The question was at which biaxial strain in the (001) plane the minimum direct gap of MgZrO3 (Cm) comes to 2.79 eV, within 0.01 eV. I answered it by calculations with PBE in CP2K. The structures were not relaxed in these calculations but had been relaxed with r2SCAN before. As it stands, we can compute results at -3.6, -2.4, -1.2 and 0 % and at no other settings.

The starting point was 0 %, where the result was 3.03 eV.

With the extreme setting of the first run giving too high a result, every remaining candidate lay on a single side of it. Of these, -1.2 % was tried next, and the calculation returned 2.98 eV.

The value moved toward the target without reaching it. Continuing in the same direction, the run at -2.4 % gave 2.90 eV.

A linear estimate from the last two runs places the target at about -4.0 %. I ran the nearest available setting, -3.6 %, and obtained 2.79 eV.

As this is within the tolerance, no further runs were needed. The search took four runs in total.